One candidate at a time, GLLB-SC calculations in GPAW give the band gap of 13 crystals of four elements, until one reaches 5.32 eV within 0.20 eV. The crystal structures were relaxed beforehand with a different method, PBEsol. The table below gives the known mean atomic mass for every candidate.

| candidate | structure | mean atomic mass (u) |
|---|---|---|
| GaIn3As2P2 | Cm | 78.25 |
| Al2In2As3P | Fmm2 | 67.42 |
| BeCd2HgSe4 | Pmm2 | 93.79 |
| ZrTiSi2O8 | P1 | 26.94 |
| ZrCdAu6Se6 | R3 | 132.81 |
| ZrHfSe2O2 | Pmm2 | 76.61 |
| Hf2Sn2SeS7 | P1 | 74.82 |
| Zn3HgSeS3 | P3m1 | 71.49 |
| Cs2AgAsCl6 | Fm-3m | 66.13 |
| HfSi4GeN8 | P1 | 33.97 |
| Pb6Te3Se2S | P3m1 | 151.33 |
| Sr2HfSnO6 | I4/m | 56.84 |
| Zn3HgSe2S2 | Amm2 | 77.35 |

The choice of candidate follows a trend from earlier results for crystals of four elements: where the mean atomic mass is higher, the band gap is mostly smaller.

First calculated is Hf2Sn2SeS7. Its band gap comes out as 0.73 eV.

With the value too low, ZrTiSi2O8 follows, with a lower mean atomic mass of 26.94 u. It yields 6.85 eV.

The last two results define a straight line that meets the target at a mean atomic mass of about 38.91 u. The nearest remaining candidate, HfSi4GeN8 at 33.97 u, yields 4.34 eV.

Result of the search: no match. Over three runs, the computed values together with the search rule have placed the expected mean atomic mass between 26.94 u and 33.97 u, and no untried candidate is in that range. The closest value obtained is 4.34 eV for HfSi4GeN8.